Which of 10 crystals that contain copper has a volume per atom of 11.2 Å³, within 0.4 Å³? Calculations with PBE in the unnamed plane-wave code answer this, one candidate at a time. The table below lists the mean atomic mass, already known, for each of the candidates.

| candidate | structure | mean atomic mass (u) |
|---|---|---|
| Cu2BrCl | R-3m | 61 |
| CuGe2 | I4/mmm | 70 |
| MnCu2 | P-3m1 | 61 |
| Cu3Au | Cu3Au type | 97 |
| CuH2 | I4/mmm | 22 |
| NbCu2 | cubic Laves | 73 |
| CuH2 | P4/mmm | 22 |
| Ni3Cu | P-6m2 | 60 |
| CuRe2 | P6/mmm | 145 |
| CrCuTe3 | P6/mmm | 100 |

For crystals that contain copper, earlier results suggest a simple guide: a higher mean atomic mass usually comes with a larger volume per atom. The choice of candidates follows this rule.

We begin with CuGe2, for which the calculation gives 16.8 Å³. To bring the result down, a crystal with a lower mean atomic mass is chosen, namely CuH2 (I4/mmm) at 22 u, and it yields 9.0 Å³. As the last result is too low, we move to Ni3Cu, whose mean atomic mass is higher at 60 u, and obtain 11.1 Å³. The value lies within the tolerance, so this is the crystal the search was meant to find.